Selecting from arsenic-doped crystals by maximum gap near the Fermi level

The question here is which of 16 arsenic-doped crystals has a maximum gap near the Fermi level of 2.704 eV, within 0.100 eV. The maximum gap near the Fermi level was calculated with r2SCAN+D3(BJ)-ATM in the unnamed plane-wave code, for one candidate at a time. From earlier calculations, the change in volume per atom of each candidate is known. We list these values here.

```
candidate,crystal structure,defect,change in volume (%)
Mg2PN3,Cmc2_1,"As-doped, cell of 36 atoms",6.3
Sb2TeSe2,R3m,"As-doped, cell of 35 atoms",-0.8
Zn2PN3,Cmc2_1,"As-doped, cell of 36 atoms",1.6
MoSeS,R3m,"As-doped, −3% biaxial strain in the (0001) plane, cell of 36 atoms",-0.7
ZnS,P6_3mc,"As-doped, cell of 48 atoms",1.3
Ga2TeS2,I4_1md,"As-doped, cell of 30 atoms",1.1
Sc4C3,I-43d,"As-doped, cell of 28 atoms",4.7
W2SeS3,P3m1,"As-doped, cell of 24 atoms",-0.1
CuPN2,I-42d,"As-doped, cell of 40 atoms",1.5
ZnCdSe2,P3m1,"As-doped, cell of 36 atoms",-0.3
CaO,rock salt,"As-doped, cell of 32 atoms",5.9
Bi2TeI,R-3m,"As-doped, cell of 32 atoms",-2.5
ZnCdHgS3,Cm,"As-doped, cell of 36 atoms",0.5
Mo4Se3S5,P3m1,"As-doped, cell of 36 atoms",-0.6
MoSe2,R3m,"As-doped, −0.75% biaxial strain in the (0001) plane, cell of 36 atoms",-1.4
TiO2,Pnma,"As-doped, cell of 24 atoms",5.5
```

The choice is guided by earlier results for arsenic-doped crystals: those with a larger change in volume per atom mostly also have a larger maximum gap near the Fermi level. A first calculation for As-doped Ga2TeS2 gives 1.978 eV. Too low a value calls for a larger change in volume per atom. The next candidate is As-doped Sc4C3, at 4.7 %, and it gives 0.430 eV. With As-doped Sc4C3, the result went the wrong way, which means the change in volume per atom is not all that counts. We nevertheless continue the search. Since the result is too low, we moved to a larger change in volume per atom and calculated As-doped Mg2PN3 (6.3 %), obtaining 3.198 eV. A straight line through the last two results puts the target at a change in volume per atom of about 6.0 %. Of the candidates left, As-doped CaO comes nearest (5.9 %), and it gives 2.687 eV. That matches the target of 2.704 eV, so this is the crystal sought, found after four runs.